For MgTi4O8 (R-3m), the mean nearest-neighbour distance is to be brought to 1.999 Å, within 0.001 Å, by varying the biaxial strain in the (0001) plane. Calculations with PBEsol in VASP 6.6.1 supply the values. The accessible settings are limited to -1.6, -0.8, 0, +0.8 and +1.6 %.

At 0 %, the starting point, the result is 1.995 Å.

It is established that stretching a crystal usually moves its atoms apart. With the value so far too low, the search continues at +0.8 %. The result is 2.002 Å.

No setting meets the tolerance. The target of 1.999 Å lies between the results for 0 % and +0.8 %, which are neighbouring settings, but neither result is close enough. The closer is +0.8 %, with 2.002 Å. A straight line between the two results reaches the target at about +0.46 %.